For Ta5NbN6 (Cm), we look for the pressure that brings the lattice parameter b to 5.73 Å, allowing a tolerance of 0.01 Å. Each run is a calculation with PBE in CP2K 2026.2. We should keep in mind that runs can only be made at the following settings: 0, 5, 10 and 20 GPa.

Starting at 0 GPa, we find 5.84 Å. The value so far is too high. Since pressure usually shortens the lattice parameters, the next setting should lie on the side this indicates, and so we take 10 GPa, which gives 5.78 Å. If we draw a straight line through the last two points, it meets the target near 18.3 GPa. We take 20 GPa, the closest setting we have, and obtain 5.73 Å. With this the target of 5.73 Å is reached within the tolerance, and the search ends after three runs.